For HfCl4 (P2/c), we want the biaxial strain in the (001) plane that gives an effective electron mass of 2.43 mₑ within 0.01 mₑ. Calculations with rev-vdW-DF2 in VASP settle this. The set of possible settings is limited to -2, -1, 0, +1 and +2 %.

The search begins with a run at 0 %, which gives 2.46 mₑ. The result lies too high. A single run shows no direction, so we add one at +1 %, giving 2.51 mₑ. A straight line through the two latest results hits the target at about -0.6 %. The closest setting is -1 %, with a result of 2.39 mₑ. Neither -1 % nor 0 % gives a result within the tolerance, although the target of 2.43 mₑ lies between them and no setting lies between the two. Of these, 0 % is closest, with 2.46 mₑ. Drawing a straight line between the two results, the target would be reached at about -0.4 %.